I looked for the pressure at which Li2O (antifluorite) has a lattice parameter a of 4.523 Å, within 0.007 Å. The runs used PBEsol in Quantum ESPRESSO. We can only run it at 0, 3, 6 and 9 GPa.

At 0 GPa, the result was 4.575 Å. The value is too high. From physics, pressure usually shortens the lattice parameters. So the next run uses 3 GPa. The result is 4.524 Å. This lies within the tolerance of the target. The search took two runs.